Tuning the band gap of SiO2 (P3_121) through the thickness of a film with (0001) faces

For SiO2 (P3_121), the thickness of a film with (0001) faces is varied until the band gap reaches 3.426 eV within 0.010 eV, with each run calculated by PBE in VASP. At settings other than 5.5, 7.4, 9.2 and 11 Å, no runs could be done.

We start at 7.4 Å, which gives 3.509 eV. Because the value is too high and one run gives no direction, a second calculation is done at 5.5 Å. The result is 3.422 eV. The difference from the target is within the tolerance, and the search was complete after two runs.